# Target maximum zone-centre phonon frequency without LO shift of Ba2TaBiO6 (I4/m): scan over strain along [001] under uniaxial stress

This search looked for the strain along [001] under uniaxial stress at which Ba2TaBiO6 (I4/m) had a maximum zone-centre phonon frequency without LO shift of 791 cm⁻¹, within 3 cm⁻¹. All runs used LDA in the unnamed plane-wave code. Runs were limited to -1.2, 0, +1.2 and +2.4 %, and the answer was sought among these settings only.

The search began with a run at 0 % and a result of 783 cm⁻¹. This came out too low, but one run alone did not show the direction, so a second run followed at +1.2 %, giving 774 cm⁻¹. The last two runs, joined by a straight line, pointed to about -1.1 %. The next run was therefore made at -1.2 %, the nearest available setting, and gave 796 cm⁻¹. No setting met the requirement. The neighbouring settings -1.2 % and 0 % gave results on either side of 791 cm⁻¹, and both were outside the tolerance. -1.2 % came closest, at 796 cm⁻¹, and linear interpolation placed the target at roughly -0.7 %.